Among 14 crystals that contain zinc, the task is to identify a crystal whose density equals 5.01 g/cm³ within 0.07 g/cm³. Each candidate in turn is calculated with Stillinger-Weber in LAMMPS 22 Jul 2025. The known values of the mean atomic mass for the candidates are collected in the following table.

```
candidate	mean atomic mass (u)
Zn2Hg2TeSe2S (P3m1)	106.19
ZnTe (P3m1)	96.49
ZnCd3Se3S (Amm2)	83.95
Zn3Te2S (C222)	80.57
Zn3CdHgTe5 (Cm)	114.71
ZnCd2Se2S (Cm)	80.03
Zn4Te2SeS (P-42m)	78.47
Zn4HgTe5 (R3m)	110.01
ZnCd4HgS6 (Pm)	75.66
Zn4Se3S (P-4m2)	66.31
Zn2Cd2Te2SeS (Pmm2)	90.23
ZnCd2Hg3Te6 (P3m1)	138.13
Zn3CdS4 (P-4m2)	54.60
Zn3Te2Se (Cmc2_1)	88.39
```

For crystals that contain zinc, it is known from earlier results that the mean atomic mass and the density mostly rise together: those with a higher mean atomic mass tend to have a higher density. This served as a guide in choosing.

For Zn4Te2SeS, the first candidate, the density is 5.23 g/cm³.

As this is above the target, the next candidate is ZnCd4HgS6, whose mean atomic mass of 75.66 u is lower. Its calculation yields 5.24 g/cm³.

With ZnCd4HgS6, the result moved in the direction opposite to the one suggested by the mean atomic mass. The rule of thumb is thus only approximate, and the search proceeds. Since the result lies above the target, the next candidate should have a lower mean atomic mass. This is Zn4Se3S, with 66.31 u, and its calculation gives 4.98 g/cm³.

This crystal is therefore the one that was sought, found after three runs.